# Screening crystals of space group R3m for a target minimum direct gap

Among 14 crystals of space group R3m, we look for one with a minimum direct gap within 0.1 eV of 0.7 eV. Calculations with r2SCAN+rVV10 in the unnamed code are run for one candidate at a time. Earlier calculations give the volume per atom of each candidate, as listed in the table below.

```
candidate   volume per atom (Å³)
GeBi2Se4                   27.76
Al4SbAsP2                  23.01
BiSbSe3                    28.09
Sc2GeSe4                   24.51
Cd2Hg2SeS3                 26.12
CdZnS2                     22.07
GeSb2S4                    23.30
Hg2Pb2SeS3                 30.64
Zn4CdSe2S3                 21.65
Be4CdSe2S3                 17.33
Ge2BiSbTe5                 31.07
WTe2                       25.90
GeTe                       27.13
Cd2TeSe                    31.41
```

The choice is guided by earlier results for crystals of space group R3m, in which a larger volume per atom mostly comes with a smaller minimum direct gap.

1. The search starts with GeBi2Se4, which gives 0.4 eV.
2. The value falls short of the target, which points to a crystal with a smaller volume per atom. WTe2 has 25.90 Å³, and its calculation gives 1.2 eV.
3. A linear estimate based on the last two results points to a volume per atom of about 27.06 Å³. We take GeTe, whose volume per atom of 27.13 Å³ is closest among those left, and get 0.7 eV.

The search is therefore complete after three runs, and this crystal is the answer.